A screen of crystals that contain aluminium for a given band gap

Which of 9 crystals that contain aluminium has a band gap of 2.664 eV, within 0.200 eV? We calculate the band gap for one candidate at a time, with G0W0@PBE in VASP. The crystal structures were relaxed beforehand with PBE.

The mean atomic mass is already known for every candidate. The table lists it.

| candidate | structure | mean atomic mass (u) |
|---|---|---|
| AlGa3O6 | R3 | 33 |
| Al4SbAs2P | P-42m | 51 |
| AlGaO3 | Cm | 29 |
| AlB3N4 | P-43m | 14 |
| Al3BN4 | P3m1 | 18 |
| Al5InP6 | Cm | 36 |
| Sc2AlN3 | P-3m1 | 26 |
| Al3SbAs2 | P3m1 | 59 |
| Al2GaInN4 | Pm | 37 |

Earlier results hold a useful hint for crystals that contain aluminium. Those with a higher mean atomic mass tend to have a smaller band gap. So the mean atomic mass guides the search.

We begin with AlGaO3 and obtain 5.207 eV. This is too high. So we pick a crystal with a higher mean atomic mass: Al4SbAs2P, with 51 u. It gives 1.163 eV. This is too low. So we pick a crystal with a lower mean atomic mass: Al2GaInN4, with 37 u. It gives 2.640 eV. This crystal meets the target of 2.664 eV. The search ends after three runs.